We want to find the biaxial strain in the (001) plane at which ThB6 (Pm-3m) has a minimum optical phonon frequency of 109.60 cm⁻¹, give or take 3.00 cm⁻¹. The runs use MACE-MPA-0 in MACE. The set of settings that can be run is fixed to -1.6, -0.8, 0, +0.8 and +1.6 %.

At +1.6 %, the first calculation comes out at 80.90 cm⁻¹. With the first run at the end of the range already too low, every remaining candidate lies on one side. The workflow picks 0 % and obtains 130.84 cm⁻¹. From the last two runs, a linear estimate lands at about +0.68 %. The closest setting we have is +0.8 %. There the value is 108.30 cm⁻¹. The result falls within the tolerance, which completes the search.